Calculations with PBEsol in VASP determine at which biaxial strain in the (100) plane the minimum direct gap of CdBiS2Cl (Pnma) comes to 1.968 eV within 0.007 eV. The available settings are limited to -3, -2, -1 and 0 %.

Our starting point is 0 %, with a result of 1.915 eV. Because the first run already sits at the end of the available range and its result is too low, the search continues on the one remaining side with -2 %, which yields 2.019 eV.

The last two runs define a straight line that meets the target at about -1.0 %. We therefore calculate at -1 %, the nearest option, which gives 1.969 eV. This lies within the tolerance of the target, and the search ends here.